Which of the crystals of four elements has the wanted minimum direct gap

The question here is which of 11 crystals of four elements has a minimum direct gap of 3.906 eV, within 0.090 eV. The minimum direct gap is calculated with PBEsol in Quantum ESPRESSO, one candidate at a time.

For each candidate, the mean nearest-neighbour distance from earlier calculations is as follows.

```
candidate          mean nearest-neighbour distance (Å)
AlGa3P3N (Pmm2)                                 2.2081
Zn3TeSeS (P3m1)                                 2.4079
SrMgTi2O6 (I4mm)                                1.9339
YScIn2N4 (P4mm)                                 2.2551
ScAu2BiO4 (P-3m1)                               2.0701
TlSn2SbO6 (Amm2)                                2.1016
Mg2HfTiO6 (I4mm)                                1.9198
BaSrAsI (R3m)                                   3.2187
GaPN2O (Cm)                                     1.6534
BaSrNF (R3m)                                    2.6369
Be3CdTe2S2 (Cmm2)                               2.2812
```

For crystals of four elements, earlier results suggest that a larger mean nearest-neighbour distance usually comes with a smaller minimum direct gap, and the search follows this. First we calculate AlGa3P3N, which gives 0.595 eV. The value lies below the target. The next candidate, GaPN2O, has a smaller mean nearest-neighbour distance of 1.6534 Å and yields 3.846 eV. GaPN2O gives 3.846 eV and meets the target. In total we needed two runs.